The aim is to find, among 13 crystals that contain beryllium, a crystal whose minimum optical phonon frequency is 50 cm⁻¹ within 6 cm⁻¹. We calculate one candidate after another, using r2SCAN in the unnamed code. The mean atomic mass of each candidate is already known and is listed below.

| candidate | structure | mean atomic mass (u) |
|---|---|---|
| ZnBeS2 | R3m | 34.63 |
| Be12Ni | I4/mmm | 12.83 |
| BeAg2GeS4 | I-4 | 53.20 |
| BeSnAs2 | I-42d | 69.39 |
| Be4SeS3 | P-43m | 26.40 |
| ZnBeS2 | I-42d | 34.63 |
| Be2AlCuS4 | I-42m | 29.60 |
| BeCdSeS | Pmm2 | 58.11 |
| BeSeO4 | I-4 | 25.33 |
| MnBe3 | Cu3Au type | 20.49 |
| BeCd3S4 | I-42m | 59.31 |
| BeCdSi2As4 | I-4 | 59.66 |
| BeCd3Se2S2 | Cmm2 | 71.04 |

Previous results for crystals that contain beryllium point to a simple trend, in which those with a higher mean atomic mass mostly have a lower minimum optical phonon frequency. The choice of candidates follows this trend. Starting with BeCd3S4, we get 63 cm⁻¹. To bring the result down, we choose BeCdSi2As4, whose mean atomic mass is higher at 59.66 u. The calculation gives 79 cm⁻¹. For BeCdSi2As4 the result moved the wrong way, against the rule of thumb, which shows that the mean atomic mass does not settle everything. The search continues. To bring the result down, we choose BeSnAs2, whose mean atomic mass is higher at 69.39 u. The calculation gives 84 cm⁻¹. With BeSnAs2, the result went away from the target, contrary to the rule of thumb. Clearly the mean atomic mass is not the whole story, but we continue. To bring the result down, we choose BeCd3Se2S2, whose mean atomic mass is higher at 71.04 u. The calculation gives 50 cm⁻¹. Its value matches the target of 50 cm⁻¹ within the tolerance, so this is the crystal the search was meant to find.